Picking out a crystal with the right formation energy from crystals of three elements

We have 10 crystals of three elements, and we want to find one with a formation energy of -1.355 eV/atom, within 0.050 eV/atom. The formation energy is calculated with vdW-DF-C09 in SIESTA, one candidate at a time.

For each candidate, the mean nearest-neighbour distance is already known from earlier calculations. The table that follows lists them.

```
candidate	mean nearest-neighbour distance (Å)
CdCoO2 (Pmmm)	2.240
Nb7MoN8 (Pmmm)	2.187
GaSbBr (P-3m1)	2.851
ZnNiCu2 (P4/mmm)	2.497
SrZrO3 (Pnma)	2.180
GeSnTe4 (P-3m1)	3.006
Cd4SnS5 (R-3m)	2.729
LiMg2Zn (Heusler)	2.841
GaInSe2 (R-3m)	2.856
MnAlCu2 (Heusler)	2.528
```

Let us use what is already known about crystals of three elements. For these crystals, earlier results show that a larger mean nearest-neighbour distance mostly comes with a higher formation energy, and this helps us decide which candidate to try.

Our first choice is SrZrO3, and the calculation gives -3.646 eV/atom. Since the value is too low, a crystal with a larger mean nearest-neighbour distance is chosen next. This is LiMg2Zn, with 2.841 Å, and it gives -0.107 eV/atom. From a straight line through the two most recent results, we aim for a mean nearest-neighbour distance of about 2.608 Å. The nearest candidate left is MnAlCu2, at 2.528 Å, and the calculation gives -0.107 eV/atom. To bring the value down, a crystal with a smaller mean nearest-neighbour distance is needed. CdCoO2, with a mean nearest-neighbour distance of 2.240 Å, gives -0.849 eV/atom. The result is above the target. Moving to a smaller mean nearest-neighbour distance leads to Nb7MoN8, whose mean nearest-neighbour distance is 2.187 Å. The calculation gives -1.340 eV/atom. This lies close enough to -1.355 eV/atom, so the search ends with this crystal after five runs.